The aim is a band gap of 4.56 eV (tolerance 0.02 eV) for ScInO3 (R3c), to be reached by varying the biaxial strain in the (0001) plane. Calculations use mBJ in VASP 6.6.1. The structures used here were obtained from an earlier relaxation with PBEsol. Runs can be carried out only at -2.4, -1.2, 0, +1.2 and +2.4 %, with no intermediate settings.

The first run, at -1.2 %, gives 4.88 eV. Too high, but a single point leaves the direction open, so a second run follows at 0 %. It yields 4.79 eV. Linear estimation from the two latest runs gives about +3.1 %. The nearest available setting is +2.4 %, which returns 4.55 eV. This value falls inside the tolerance, which concludes the search.